At which strain along [001] under uniaxial stress does the volume per atom of BaSrZrTiO6 (F-43m) come to 13.548 Å³, within 0.020 Å³? Calculations with PET-OMAD-S, run in UPET 0.3.1, are used to answer this. No settings other than 0, +1.5, +3 and +4.5 % are available for runs.

At 0 %, the first result is 13.205 Å³. So far the result is too low. It is known that stretching a crystal usually gives it more volume. The next setting was therefore +1.5 %, which gave 13.316 Å³.

A straight line through the two latest results meets the target at about +4.6 %. The setting +4.5 % is taken as nearest and gives 13.546 Å³. This is close enough to the target. The search was completed in three runs.